Matching a required shear modulus within a set of crystals of the CsCl type

For 13 crystals of the CsCl type, the aim is to find one with a shear modulus of 73.6 GPa (tolerance 4.0 GPa). The shear modulus was obtained one candidate at a time, using PET-OMAD-S in UPET. Earlier calculations provide mean nearest-neighbour distance for all candidates, as summarised below.

```
candidate  mean nearest-neighbour distance (Å)
HfBe                                      2.68
VW                                        2.64
NbV                                       2.71
FeSi                                      2.37
HfRu                                      2.78
RbCl                                      3.37
VMo                                       2.63
RbI                                       3.77
ScCu                                      2.78
ZnCu                                      2.52
ZnAu                                      2.71
RbBr                                      3.53
YIr                                       2.93
```

Earlier results for crystals of the CsCl type indicate that those with a larger mean nearest-neighbour distance mostly have a lower shear modulus, and the choice was guided by this.

The first candidate is FeSi, for which a shear modulus of 125.2 GPa is obtained. To bring the result down, YIr was tried, having a larger mean nearest-neighbour distance of 2.93 Å. It gives 27.6 GPa. A straight line through the last two results puts the target at a mean nearest-neighbour distance of about 2.67 Å. Of the remaining candidates, HfBe comes nearest (2.68 Å), and it gives 76.4 GPa. This crystal is thus the one that was sought, found after three runs.